The aim here is to find the biaxial strain in the (010) plane for which Al3GaO6 (Cm) has a mean nearest-neighbour distance of 1.839 Å, within 0.002 Å, using PBE calculations in ABINIT. Runs are limited to 0, +1.5, +3 and +4.5 %, and no intermediate settings are available.

We begin at +3 %, which gives 1.830 Å.

So far the value is too low. It is known that stretching a crystal usually moves its atoms apart. The search therefore moves to +4.5 %, which gives 1.840 Å.

With this, the target of 1.839 Å is met within the tolerance, and the search stops here.